# A worked example: the lattice parameter a of GaSb (zinc blende) as a function of the pressure

In this example, the question is at which pressure the lattice parameter a of GaSb (zinc blende) reaches 5.8880 Å, within 0.0100 Å. To answer it, we run calculations with PBE+D3(BJ) in VASP 6.6.1. In this tutorial, the only settings we can run are 0, 2, 4, 6 and 8 GPa.

To begin, a run at 0 GPa yields 6.1305 Å. So far the value is too high. Since pressure usually shortens the lattice parameters, the next setting should lie on the side this points to, so we try 2 GPa. It gives 6.0553 Å. Using a straight line through the two latest results, the estimate is about 6.4 GPa. The closest setting we can use is 6 GPa, and it yields 5.9397 Å. Next, we draw a straight line through the last two points. It meets the target near 7.8 GPa, so we run at 8 GPa, the closest setting, and get 5.8916 Å. That is within the tolerance of the target, so the search is finished.